**Finding the biaxial strain in the (0001) plane that gives MgTe (wurtzite) its target mean nearest-neighbour distance**

This memo tracks a search: for MgTe (wurtzite), what biaxial strain in the (0001) plane brings the mean nearest-neighbour distance to 2.8259 Å within 0.0005 Å? Each run uses PBE in Quantum ESPRESSO 7.5. We can run the calculations at -1, -0.5, 0, +0.5 and +1 % and at no other settings.

Our first run is at 0 %. It comes out at 2.8173 Å.

So far the result is too low. We know that stretching a crystal usually moves its atoms apart, so that points to +1 % as the next setting. It gives 2.8256 Å.

The search ends here, since this is within the tolerance. Total: two runs.